At what strain along [100] under uniaxial stress does the density of NbW6 (Fmmm) reach 17.90 g/cm³, to within 0.01 g/cm³? We answer this with PBEsol calculations in VASP 6.6.1. Since calculations could be done at -3, -2, -1 and 0 % only, the question must be answered among these values.

A first calculation at 0 % yields 17.82 g/cm³. At present the result is too low. We know that stretching a crystal usually lowers its density, and this points towards -2 %. That setting gives 17.99 g/cm³. A linear estimate based on the last two results gives about -0.9 %. The closest setting available is -1 %, and there the result is 17.90 g/cm³. This lies within the tolerance, so 17.90 g/cm³ counts as reached after three runs in total.

All of the calculations mentioned so far appear below, listed in the order in which they were run.

```
strain (%)	density (g/cm³)
0	17.82
-2	17.99
-1	17.90
```